The question here is which of 10 films with (11-20) faces that contain oxygen has an electron affinity of 4.3 eV, within 0.1 eV. The electron affinity was calculated with PBE in CP2K 2026.2, for one candidate at a time. The crystal structures used here had been relaxed beforehand with PBEsol.

The table below gives the band gap for each candidate, as obtained in earlier calculations.

| candidate | crystal structure | film | band gap (eV) |
|---|---|---|---|
| ScAlMgO4(11-20) | R3m | 6.5 Å | 3.728 |
| MgZnO2(11-20) | R3m | 4.8 Å | 2.028 |
| SrAs2O6(11-20) | P-31m | 9.8 Å | 2.547 |
| WO3(11-20) | P6/mmm | 12.3 Å | 0.656 |
| La2MgTiO6(11-20) | R-3 | 11.1 Å | 3.235 |
| MgGaInO4(11-20) | R3m | 6.7 Å | 1.847 |
| Li2TaNbO6(11-20) | R-3 | 7.7 Å | 2.779 |
| LiAlO2(11-20) | R-3m | 7.0 Å | 3.283 |
| GaAgO2(11-20) | P3m1 | 9.4 Å | 0.327 |
| Na2TaNbO6(11-20) | R-3 | 8.2 Å | 2.555 |

In earlier results for films with (11-20) faces that contain oxygen, the band gap and the electron affinity mostly move in opposite directions, so that a larger band gap goes with a smaller electron affinity. We use this to pick candidates. Starting with ScAlMgO4(11-20), we obtain an electron affinity of 2.0 eV. Since the result is too low, we moved to a smaller band gap and calculated MgGaInO4(11-20) (1.847 eV), obtaining 4.3 eV. This crystal satisfies the target of 4.3 eV, which ends the search.